**Crystals of four elements: matching a target mean nearest-neighbour distance**

Which of 12 crystals of four elements has a mean nearest-neighbour distance of 2.2131 Å, within 0.0200 Å? Each candidate is calculated in turn. The calculations use PET-OMat-S in UPET.

The mean atomic mass needs no calculation here. The known values are listed below.

\begin{tabular}{lr}
\hline
candidate & mean atomic mass (u) \\
\hline
Mg2Cd6Se5S3 (Cm) & 76 \\
SrAlSnH (P3m1) & 59 \\
YScSi2O7 (C2) & 27 \\
ZrHf2CN2 (I4/mmm) & 81 \\
Nb4BPTe2 (P-3m1) & 84 \\
CoNiPdPt (Pmmm) & 105 \\
CaLiAlAs2 (Pmmm) & 45 \\
InCuAgSn (Pm) & 101 \\
ZnIn2SeS3 (Cm) & 67 \\
NbAlSe2O2 (Cmmm) & 52 \\
BaZrPI (R3m) & 97 \\
ScTaPb2O6 (Fm-3m) & 74 \\
\hline
\end{tabular}

Among crystals of four elements, a higher mean atomic mass mostly goes with a larger mean nearest-neighbour distance. Earlier results show this. The choice of candidate follows from it. A first calculation for BaZrPI gives 2.8746 Å. The result is too high. Next comes NbAlSe2O2, with a lower mean atomic mass of 52 u. Its value is 2.1395 Å. The last two results suggest, on a straight line, a mean atomic mass of about 57 u. The nearest candidate still open is SrAlSnH (59 u). Its result is 2.2051 Å. Result for SrAlSnH: 2.2051 Å. It meets the target. The search needed three runs.